### Matching a prescribed electron affinity within films with (11-20) faces

Calculations with LDA in CP2K, carried out for one candidate at a time, are used to find which of 10 films with (11-20) faces has an electron affinity of 4.942 eV within 0.040 eV. The geometries used here come from an earlier relaxation with PBEsol. The table below lists the band gap of each candidate, taken from earlier calculations.

```
candidate           crystal structure    film  band gap (eV)
Sn2TeSe(11-20)                   R-3m   8.7 Å          0.534
MgCd2AsP(11-20)                  P3m1   4.2 Å          0.917
Ga5As2P3(11-20)                   R3m   3.9 Å          1.634
Al3AsP2(11-20)                   P3m1   3.9 Å          2.109
Al2Ga2InAs5(11-20)                R3m   6.1 Å          0.256
Zn2TeS(11-20)                    P3m1   6.1 Å          2.080
AlGa3As2P2(11-20)                 R3m   5.9 Å          0.245
AlInAsP(11-20)                    R3m  10.2 Å          0.875
AlIn2P2N(11-20)                  P3m1   7.7 Å          0.883
Si4GeC(11-20)                    P3m1   3.6 Å          0.579
```

Among films with (11-20) faces, a larger band gap has in earlier results mostly gone together with a smaller electron affinity, and the selection follows this relation.

The search begins with Al3AsP2(11-20), whose electron affinity comes out as 3.938 eV. A result below the target calls for a crystal with a smaller band gap. The next candidate, Si4GeC(11-20) (0.579 eV), gives 4.473 eV. The value lies below the target. The search therefore moves to AlGa3As2P2(11-20), with a smaller band gap of 0.245 eV, and obtains 5.136 eV. Joining the two latest results by a straight line gives a band gap of roughly 0.343 eV for the target. Among those left, Al2Ga2InAs5(11-20) (0.256 eV) is nearest, and its result is 4.934 eV. This crystal is therefore the one sought, and the search ends.